The question was which of 14 crystals of space group Pmn2_1 had a formation energy of -1.99 eV/atom, within 0.06 eV/atom. We calculated the formation energy one candidate at a time, with LDA in VASP 6.6.1. The table shows the mean nearest-neighbour distance of the candidates, as found in earlier calculations.

\begin{tabular}{lr}
\hline
candidate & mean nearest-neighbour distance (Å) \\
\hline
NiPdSi2 & 2.319 \\
GaInSb2 & 2.664 \\
SiPbO4 & 1.881 \\
MgAl2InSi2 & 2.639 \\
NiPtSi2 & 2.332 \\
CoIrSiGe & 2.332 \\
AlNi2Bi & 2.465 \\
NiPdGe2 & 2.387 \\
NiPdSn2 & 2.564 \\
GePbO4 & 1.954 \\
ZrVSi2 & 2.479 \\
In2AsP & 2.546 \\
PdPtGe2 & 2.472 \\
IrWS & 2.332 \\
\hline
\end{tabular}

Among crystals of space group Pmn2_1, a larger mean nearest-neighbour distance had mostly gone with a higher formation energy in earlier results. We used this to choose.

GePbO4 was calculated first. The formation energy was -1.55 eV/atom.

Too high. The next candidate needed a smaller mean nearest-neighbour distance. SiPbO4 had 1.881 Å and gave -1.97 eV/atom.

That result lay within the tolerance. This was the crystal looked for, found after two runs.